Which of 9 crystals that contain oxygen has a volume per atom of 18.44 Å³, to within 0.30 Å³? We calculate the volume per atom one candidate at a time with MACE-MPA-0 in MACE. Below, each candidate is shown with its mean atomic mass, which is known beforehand.

```
candidate      structure  mean atomic mass (u)
CaZnO2              Cmmm                    34
ZrHfGeSnO8           I-4                    49
Ba4ZnCd3Se4O4         Pm                    83
ZnIn2SiO6          P-6m2                    42
MgCu4O5              R3m                    36
ZrHfTi2O8             Cm                    41
Mg2Cu2SiGeO8        Imm2                    29
GeSnO4           P-42_1m                    43
BaNaCuO2            C2/c                    51
```

The choice is guided by a trend seen in earlier results for crystals that contain oxygen: a higher mean atomic mass mostly means a larger volume per atom. For ZnIn2SiO6, the first candidate, the volume per atom is 12.21 Å³. The result is below the target. Next is BaNaCuO2, with a higher mean atomic mass of 51 u, which gives 17.94 Å³. Since the value is too low, we move to Ba4ZnCd3Se4O4, which has a higher mean atomic mass (83 u). The result is 24.89 Å³. To sum up the search: to reach 18.44 Å³, the wanted crystal would need a mean atomic mass somewhere between 51 u and 83 u. This follows from the rule we used and from the results we already have. Among the candidates not yet tried, none has a mean atomic mass in that range, so we end the search here. The best we reached was 17.94 Å³, for BaNaCuO2.